## Locating a desired elastic constant C11 among crystals that contain oxygen

To find a crystal among 10 crystals that contain oxygen with an elastic constant C11 of 51 GPa to within 10 GPa, sequential MACE-MPA-0+D3(BJ) calculations were carried out in MACE.

Earlier calculations had provided the formation energy for every candidate, as summarised in the following table.

```
candidate  structure  formation energy (eV/atom)
LiNbO3           R3c                     -2.6755
ZnPb3O4         P4mm                     -1.2294
La5YO9          P3m1                     -3.6804
BaTiAl2O6     P4/mmm                     -2.7622
ZrHf3O8         R-3m                     -3.6916
Cs2TaNbO6     P4/mmm                     -2.5074
KYSi2O6        I-42m                     -2.8614
Ce2AlGaO6        R-3                     -3.1104
LuAl2GaO6         R3                     -3.0823
RbNaSeO4       P-3m1                     -1.5546
```

Earlier results for crystals that contain oxygen showed that those with a higher formation energy mostly had a lower elastic constant C11. This trend guided the choice of candidates.

1. The search started with LiNbO3 and obtained 186 GPa.
2. To lower the result, we selected RbNaSeO4, whose formation energy of -1.5546 eV/atom was higher, and obtained 52 GPa.

This crystal was accordingly the one sought, and no further candidates were examined after two runs.